Search over share of In replaced by Au for a chosen lattice parameter c of In2O3 (R-3c)

For In2O3 (R-3c), the share of In replaced by Au giving a lattice parameter c of 14.554 Å, to within 0.010 Å, was sought through a series of calculations with N12 in VASP 6.6.1. Calculations could be carried out only at 0, 3.57, 6.25 and 25 %.

Starting at 0 %, the calculation returned 14.516 Å. The first run, at an extreme setting, had fallen short of the target. With only one direction open, 6.25 % came next. Its result was 14.525 Å.

A linear estimate from the last two runs gave about 26.4 %, and the calculation was therefore made at 25 %, the nearest setting, yielding 14.574 Å. No setting met the tolerance. The target of 14.554 Å fell between the results for the neighbouring settings 6.25 % and 25 %, yet both missed it. 25 % came closest, at 14.574 Å. Linear interpolation between the two placed the target at about 17.3 %.